**Ionisation energy of SrTe (rock salt) as a function of thickness of a film with (110) faces**

This section finds the thickness of a film with (110) faces giving SrTe (rock salt) an ionisation energy of 4.260 eV, within 0.020 eV, using PBEsol calculations in GPAW. The permitted settings are 4.7, 9.4, 14 and 18.7 Å. No other values can be requested.

The search starts at 18.7 Å, which gives 4.171 eV.

Result of the first run, at an extreme setting: too low. Settings on one side are therefore excluded, and 9.4 Å is run next. It gives 4.257 eV. The result matches 4.260 eV within the tolerance. The search ends after two runs.